# Finding the right thickness of a film with (010) faces for a target mean nearest-neighbour distance of Pd5PtSi3 (Amm2)

Using PBE in VASP, we search for the thickness of a film with (010) faces that gives Pd5PtSi3 (Amm2) a mean nearest-neighbour distance of 2.40 Å, within a tolerance of 0.01 Å. In this set of calculations, runs are possible at 5.6, 11.2, 16.8 and 22.4 Å and nowhere in between.

A first run at 11.2 Å comes out at 2.43 Å. The value is too high, and one run alone does not show the direction, so we add a run at 22.4 Å. Result: 2.45 Å. The last step went the wrong way, and a run at 5.6 Å, on the other side, gives 2.40 Å. This lands close enough to 2.40 Å, and we stop.